### Setting the minimum direct gap of Si (diamond) by adjusting the shear strain between [110] and [001]

We look for the shear strain between [110] and [001] that brings the minimum direct gap of Si (diamond) to 2.343 eV, allowing a deviation of 0.020 eV. Each run uses LDA in CP2K 2026.2. Runs are possible at 0, +1.12, +2.25 and +3.38 % and at no other setting.

At +1.12 %, the first calculation gives 2.492 eV. Since the result is too high and one point alone does not give a direction, a second run follows at +3.38 %. The result is 2.204 eV. The linear estimate from the last two runs is about +2.3 %. The closest setting we can use is +2.25 %, and there the result is 2.353 eV. Since this value lies within the tolerance, no further run is needed.